## Searching films with (110) faces that contain oxygen for a chosen ionisation energy

Among 10 films with (110) faces that contain oxygen, we look for an ionisation energy of 4.2 eV with a tolerance of 0.1 eV. The ionisation energy of each candidate is calculated with LDA in CP2K, one at a time. All structures had first been relaxed with PBEsol. The properties were then calculated with another method. The table below lists the band gap for each candidate. These values come from earlier calculations.

| candidate | crystal structure | film | band gap (eV) |
|---|---|---|---|
| KTi2AlO6(110) | Amm2 | 4.3 Å | 3.1 |
| Si2N2O(110) | – | 9 Å, N at the surface | 3.8 |
| MgZn2O3(110) | – | 9 Å, Mg at the surface | 0.7 |
| Sc2Si2O7(110) | C2/m | 15.2 Å | 4.0 |
| Si4AsN3O2(110) | – | 9 Å, As at the surface | 0.8 |
| Al2O3(110) | C2/m | 11.3 Å | 2.7 |
| LaSO(110) | Cmce | 8.0 Å | 1.8 |
| La2YCu3O6(110) | C2/m | 10.8 Å | 2.3 |
| SnSiO4(110) | C222_1 | 15.3 Å | 2.5 |
| Si4PN3O2(110) | – | 9 Å, P at the surface | 1.8 |

The choice is guided by earlier results for films with (110) faces that contain oxygen. In these, the crystals with a larger band gap mostly also have a higher ionisation energy. Starting with Sc2Si2O7(110), we obtain 7.6 eV. The result is above the target. The next choice is a crystal with a smaller band gap: LaSO(110), at 1.8 eV. It gives 3.7 eV. From the last two results, a straight line points to a band gap near 2.1 eV. La2YCu3O6(110) is nearest among those left, with 2.3 eV, and gives 4.2 eV. No further crystals need to be checked, because this result is within the tolerance. This crystal is the one that was looked for.